Which share of Ba replaced by Sr brings the band gap of Ba3Sc2S6 (I4/mmm) to 1.170 eV, within 0.004 eV? The answer is sought with PBE in CP2K 2026.2. The geometries come from an earlier relaxation with PBEsol. Calculations are available only at the following settings: 0, 33.3, 66.7 and 100 %.

At 66.7 %, the result is 1.137 eV.

This is too low, and one run does not show which way to go. A second run at 100 % gives 1.170 eV. That falls within the tolerance, which ends the search. It took two runs in total.